Search over strain along [111] under uniaxial stress for a target minimum direct gap in Si3As4 (P-43m)

To find the strain along [111] under uniaxial stress at which the minimum direct gap of Si3As4 (P-43m) comes to 0.443 eV within 0.010 eV, we ran LDA calculations in ABINIT 10.8.3. Before these calculations, all structures had already been relaxed with r2SCAN. Calculations could be set up at -4.5, -3, -1.5 and 0 % and at no other settings.

At 0 %, the first calculation gave 0.535 eV.

After the first run at the end of the range gave too high a value, the only settings left were on one side of it. We ran -3 % next. The result was 0.357 eV.

The last two runs, joined by a straight line, pointed to about -1.6 %. The next run was at -1.5 %, the nearest available setting, and gave 0.437 eV.

The search ended at -1.5 %, where the value of 0.437 eV met the target.

For reference, all runs are given below in the order in which they were performed.

\begin{tabular}{lr}
\hline
strain (\%) & minimum direct gap (eV) \\
\hline
0 & 0.535 \\
-3 & 0.357 \\
-1.5 & 0.437 \\
\hline
\end{tabular}